Calculations with PBEsol in GPAW are made, candidate by candidate, to find which of 14 crystals of space group P2 that contain oxygen reaches a minimum direct gap of 2.800 eV within 0.100 eV. For each candidate, the formation energy has been obtained in earlier calculations. The values are as follows.

| candidate | formation energy (eV/atom) |
|---|---|
| HfTi2GeO8 | -2.8276 |
| TiSiO4 | -2.8679 |
| HfSiGePbO8 | -2.0905 |
| TaNbIn2O8 | -2.3639 |
| MgZnMo2O8 | -2.0914 |
| ZrHfTiSiO8 | -3.1217 |
| LuScTa2O8 | -3.2482 |
| HfTi3O8 | -3.1912 |
| Sc2TaNbO8 | -3.2103 |
| AlCuMo2O8 | -1.9951 |
| Hf2TiSnO8 | -2.9482 |
| ScNb2InO8 | -2.7459 |
| ZrSiGePbO8 | -2.0825 |
| SiGeSnPbO8 | -1.6630 |

Among crystals of space group P2 that contain oxygen, a higher formation energy has mostly gone with a smaller minimum direct gap in earlier results. The choice of candidate is guided by this. A value of 3.685 eV is calculated for the first candidate, Sc2TaNbO8. With the result too high, HfTi2GeO8 is calculated next, as its formation energy of -2.8276 eV/atom is higher. The value obtained is 2.825 eV. This result is close enough to 2.800 eV, and the crystal is taken as the one sought. In total, two runs were made.